The aim here is to find the biaxial strain in the (0001) plane at which Mn3TeO6 (R-3) attains a volume per atom of 12.52 Å³, to within 0.02 Å³. The answer comes from calculations with MACE-MPA-0, run in MACE 0.3.16. Calculations are available only at the following settings: -2, -1, 0, +1 and +2 %.

The first run, at 0 %, gives 12.75 Å³. It is well established that stretching a crystal usually gives it more volume. As the current result was too high, the setting −2 % was the sensible next choice, and it returned 12.51 Å³. The value is acceptably close to 12.52 Å³, and no further runs are required.